Calculations with PBE, performed in VASP 6.6.1, are used to find the pressure at which ZrCr3N4 (Cmmm) has a density of 6.459 g/cm³, allowing a deviation of 0.010 g/cm³. Calculations are available only at the settings 0, 3, 6 and 9 GPa.

Starting at 0 GPa, the calculation produces 6.383 g/cm³.

The value so far is too low. Since pressure raises the density, the next run used 6 GPa, which gave 6.545 g/cm³.

A straight line fitted to the previous two runs crosses the target at about 2.8 GPa. The next calculation uses the closest available setting, 3 GPa, and yields 6.465 g/cm³.

The result falls within the tolerance, which ends the search after three runs.